Which of the crystals that contain titanium meets a set elastic constant C11

Among 11 crystals that contain titanium, we look for an elastic constant C11 of 100.9 GPa within 10.0 GPa. Candidates are run one after another with SevenNet-0 in SevenNet. Earlier calculations give the volume per atom of each candidate, listed below.

| candidate | volume per atom (Å³) |
|---|---|
| ZrTiMoN3 (P3m1) | 10.607 |
| TiCu2SnO6 (R3) | 11.315 |
| TiNi8Si6Ge (R3) | 11.844 |
| Ti2Co5NiW2 (P4/mmm) | 12.668 |
| TiCd2 (P6_3/mmc) | 20.044 |
| Ba2TiPbO6 (Fm-3m) | 14.681 |
| TiW2CN2 (P-6m2) | 10.328 |
| TiNiSb (half-Heusler) | 17.578 |
| CaTi2SnO6 (Fm-3m) | 12.050 |
| Ti2SiGeO8 (I-4m2) | 10.420 |
| HfTiN2 (P-3m1) | 10.707 |

Among crystals that contain titanium, a larger volume per atom has mostly gone with a lower elastic constant C11 in earlier results, and the search uses this as a guide.

1. First up is HfTiN2: 417.2 GPa.
2. Too high. Moving to a larger volume per atom, we try TiCd2 (20.044 Å³) and get 99.4 GPa.

TiCd2 meets the target with 99.4 GPa, after two runs.